Out of 12 crystals that contain antimony, which one has a density of 7.050 g/cm³ (within 0.100 g/cm³)? To find out, we calculated the density for the candidates one after the other, using HSE06+D3 in VASP 6.6.1. The known mean atomic mass values of the candidates are these:

| candidate | structure | mean atomic mass (u) |
|---|---|---|
| SbAs3Te4Se2 | Pm | 101.5 |
| AlSbBr6 | C2/m | 78.5 |
| Sb6Te3Se4S2 | P-1 | 99.6 |
| AlSbCl6 | C2/m | 45.2 |
| BiSbTe2Se | P2/m | 133.0 |
| Sb5As3Se12 | Pm | 89.1 |
| Bi3SbS8 | Cm | 83.8 |
| AlSbI6 | C2/m | 113.8 |
| Sb2Te3 | P-3m1 | 125.3 |
| In4Sb4SeS3 | Cm | 93.5 |
| Bi4Sb2Te3Se4S2 | P-1 | 122.8 |
| Sb2Te3 | R-3m | 125.3 |

Our choice was guided by earlier results for crystals that contain antimony, where those with a higher mean atomic mass mostly also have a higher density.

First we calculated AlSbI6: 4.092 g/cm³.

The value is below the target, so we picked BiSbTe2Se, which has a higher mean atomic mass (133.0 u). Its result is 7.002 g/cm³.

So this is the crystal we were looking for.